At which pressure does the mean nearest-neighbour distance of Hf2WMo3N6 (P3m1) reach 2.191 Å, within 0.001 Å? We answer this with PET-MAD-S 1.6 calculations in UPET. Only the settings 0, 2, 4 and 6 GPa are available, so the search is limited to these values.

At 0 GPa, the first result is 2.200 Å. Our value is too high, and pressure usually brings the atoms closer together. The search therefore moves to 2 GPa, where we get 2.195 Å. From the last two runs, a linear estimate points to 3.6 GPa. Rounding to the nearest available setting, we run at 4 GPa and obtain 2.191 Å. This is within the tolerance, so the search ends here.